Adjusting biaxial strain in the (0001) plane to reach a target band gap in Mg2TiGeO6 (R3)

The question is: what biaxial strain in the (0001) plane brings the band gap of Mg2TiGeO6 (R3) to 3.15 eV, to within 0.01 eV? The calculations use BLYP in SIESTA 5.4.2. All structures had first been relaxed with PBE. The properties were then calculated with another method. Runs can be done at -0.5, 0, +0.5 and +1 %, and at no other setting.

The first setting tried is 0 %, which gives 3.13 eV. Too low. A single run does not say which way to change the setting, so the next run is at +0.5 %. It gives 3.10 eV. The linear estimate from the last two runs is about -0.33 %. At -0.5 %, the nearest available setting, the result is 3.15 eV. This lies within the tolerance around the target, and the search is complete after three runs.